Using SevenNet with SevenNet-0, we determine the biaxial strain in the (001) plane at which the density of TaNb2C3 (Immm) comes to 9.697 g/cm³, allowing a tolerance of 0.008 g/cm³. Runs are limited to 0, +0.5, +1 and +1.5 %, and no intermediate settings are available.

A first calculation is made at 0 % and gives 9.801 g/cm³.

So far the value is too high. It is known that stretching a crystal usually lowers its density. The search therefore moves to +1 %, which gives 9.697 g/cm³.

The target value is thus reached within the tolerance, and the search ends at this point.